# Setting the minimum direct gap of InAgSe2 (I-42d) by variation of thickness of a film with (110) faces

Using HSE06 in VASP, runs on InAgSe2 (I-42d) are made at several values of thickness of a film with (110) faces until the minimum direct gap comes to 1.860 eV, within 0.040 eV. All calculations start from geometries relaxed with r2SCAN. It should be recorded that runs were possible at 4.3, 6.4, 8.6 and 10.7 Å and at no other settings.

The series began at 6.4 Å, with a result of 2.303 eV. The value exceeds the target, and one run alone does not indicate the direction. A second run at 8.6 Å gave 1.986 eV. The target was approached but not reached. The next run was therefore made further along, at 10.7 Å, and it gave 1.877 eV. The target is thus met within the tolerance, and the search concludes.